### ZnCd3S4 (Cm): finding the strain along [100] under uniaxial stress that gives the wanted mean nearest-neighbour distance

The task: find the strain along [100] under uniaxial stress at which ZnCd3S4 (Cm) has a mean nearest-neighbour distance of 2.4432 Å, within 0.0007 Å. We use r2SCAN in GPAW for each run. The calculations can be done at -2.4, -1.2, 0, +1.2 and +2.4 %. No other settings are available.

Our first setting is 0 %. It gives 2.4363 Å. The last value was too low. Since stretching a crystal usually moves its atoms apart, the right move is toward +1.2 %. The result there is 2.4398 Å.

A straight line through the last two points meets the target at roughly +2.4 %. So we try +2.4 % next. The result is 2.4436 Å. At +2.4 %, the value is 2.4436 Å. That meets the target of 2.4432 Å. It took three runs.